### Candidate selection for a required volume per atom among crystals of two elements

Which of 12 crystals of two elements has a volume per atom of 25.5 Å³, within 0.6 Å³? Candidates are calculated one by one, using BLYP+D3(BJ) in the unnamed code. Known values of mean atomic mass for the candidates are as follows.

```
candidate	structure	mean atomic mass (u)
CoO	rock salt	37.47
SnO2	I4_1/amd	50.24
TiC	rock salt	29.94
SbAs	R3m	98.34
GaSb	zinc blende	95.74
HfH3	I4/mmm	45.38
HfC	rock salt	95.25
CdO	rock salt	64.20
CuI	Cmcm	95.22
CdF2	fluorite	50.14
LiCl	rock salt	21.20
Al2O3	P-3m1	20.39
```

Past results for crystals of two elements suggest that a higher mean atomic mass mostly means a larger volume per atom, and this is used to guide the search.

The first calculation, for CdF2, yields 13.5 Å³. Next comes SbAs, chosen for its higher mean atomic mass of 98.34 u because the last result was too low, and it yields 25.6 Å³. This crystal meets the requirement, and no further candidates need checking.